The question addressed here is at which biaxial strain in the (001) plane the mean nearest-neighbour distance of Ti3Ta2CuRu4 (P4mm) comes to 2.6707 Å, allowing a deviation of 0.0006 Å. Calculations with MACE-MPA-0, run in MACE, are used to answer it. Runs can be carried out at -0.8, 0, +0.8 and +1.6 % and at no other settings.

At +1.6 %, the starting point, the calculation yields 2.6806 Å. The value so far was too high, and since stretching a crystal usually moves its atoms apart, the search moved to 0 %, which gave 2.6711 Å. The result falls within the tolerance around the target 2.6707 Å, which ended the search after two runs.